My aim is a crystal among 14 crystals of two elements with an effective electron mass of 0.56 mₑ, give or take 0.02 mₑ. I run WC calculations in Quantum ESPRESSO 7.5 for one candidate after another. The table below gives the band gap of each candidate, as known from earlier calculations.

```json
[
  {"candidate": "K3Bi", "structure": "Fm-3m", "band gap (eV)": 0.3},
  {"candidate": "SiO2", "structure": "Ama2", "band gap (eV)": 5.8},
  {"candidate": "KF", "structure": "rock salt", "band gap (eV)": 6.2},
  {"candidate": "InP", "structure": "zinc blende", "band gap (eV)": 0.5},
  {"candidate": "Rb2Se", "structure": "antifluorite", "band gap (eV)": 1.9},
  {"candidate": "KCl", "structure": "rock salt", "band gap (eV)": 5.1},
  {"candidate": "B6P", "structure": "R-3m", "band gap (eV)": 2.4},
  {"candidate": "CdSe", "structure": "zinc blende", "band gap (eV)": 0.4},
  {"candidate": "CdTe", "structure": "zinc blende", "band gap (eV)": 0.6},
  {"candidate": "VF2", "structure": "rutile", "band gap (eV)": 0.6},
  {"candidate": "K3Sb", "structure": "Fm-3m", "band gap (eV)": 0.9},
  {"candidate": "CdF2", "structure": "fluorite", "band gap (eV)": 2.9},
  {"candidate": "KBr", "structure": "rock salt", "band gap (eV)": 4.4},
  {"candidate": "Ba2S3", "structure": "I4_1md", "band gap (eV)": 1.4}
]
```

I used a trend from earlier results for crystals of two elements. Those with a larger band gap mostly also have a larger effective electron mass.

I started with K3Bi. Its effective electron mass comes out as 0.05 mₑ. Since the result is too low, I moved to KCl, whose band gap is larger at 5.1 eV. The result is 0.44 mₑ. The value is below the target. I therefore chose KF, with its larger band gap of 6.2 eV, and got 0.54 mₑ. With this result, I have found the crystal I was looking for, after three runs.